**Pressure needed for a target lattice parameter b in Ni2Ir2SiGe3 (Pm)**

At which pressure does the lattice parameter b of Ni2Ir2SiGe3 (Pm) reach 3.31 Å, within 0.01 Å? Calculations with PBEsol in VASP answer this. The data set covers 0, 4, 8, 12 and 16 GPa and no other settings.

First run: at 0 GPa, 3.46 Å. So far the result is too high. We know that pressure usually shortens the lattice parameters. This points to 4 GPa, which gives 3.42 Å. A linear estimate from the last two runs gives about 15.0 GPa. We run at the nearest setting, 16 GPa, and get 3.28 Å. Drawing a straight line through the last two results puts the target near 13.4 GPa. The closest setting we can use is 12 GPa. The result is 3.31 Å. This is close enough to 3.31 Å. The search is complete.